The task was to find the share of Cs replaced by Ba at which the lattice parameter a of Cs2Te3 (Cmc2_1) reached 8.842 Å, within 0.009 Å. This was determined with rev-vdW-DF2 calculations in CP2K. The available runs covered 0, 8.33, 12.5 and 25 %, and nothing in between or beyond.

Run one was done at 8.33 % and gave 8.802 Å. The result fell short of the target, and a single run did not show which way to go. A second run at 0 % gave 8.686 Å. A linear estimate from the last two results put the target at about 11.2 %. The run was made at 12.5 %, the closest setting, and gave 8.843 Å. This was within the tolerance, and the search ended after three runs.

All runs from the steps above were collected in the table below, earliest first.

| share replaced (%) | a (Å) |
|---|---|
| 8.33 | 8.802 |
| 0 | 8.686 |
| 12.5 | 8.843 |